This section finds the strain along [001] under uniaxial stress that gives Na2MgSe2 (Ibam) a uniaxial stress of 0.508 GPa, within 0.060 GPa. All runs used PBEsol as implemented in GPAW. Only -2.4, -1.2, +1.2 and +2.4 % are available as settings for the runs.

At -1.2 %, the result is -0.370 GPa.

The current result is too low. Because more stretching needs more tensile stress, the search moved to +2.4 %, which gave 0.652 GPa.

The target lies between the results at -1.2 % and +2.4 %. The next run is at +1.2 %, between the two. It gives 0.339 GPa.

The search ended without a setting that meets the tolerance. The results for the neighbouring settings +1.2 % and +2.4 % bracket the target of 0.508 GPa, yet both miss it. +2.4 % comes closest, at 0.652 GPa. A linear fit between the two points crosses the target at about +1.8 %.

We list the runs in the table below. They appear in the order in which they were made.

| strain (%) | uniaxial stress (GPa) |
|---|---|
| -1.2 | -0.370 |
| 2.4 | 0.652 |
| 1.2 | 0.339 |